The question is at which pressure the change in volume per atom of Au (fcc) reaches -3.070 %, within 0.100 %. Calculations with MS2 in VASP 6.6.1 answer it. Only the settings 1.5, 3, 4.5 and 6 GPa are available for runs.

At 3 GPa the result is -1.582 %.

The target is lower. With one run only, the way to go is unclear. The next run is at 6 GPa. It gives -3.009 %. The tolerance is met. The search is complete after two runs.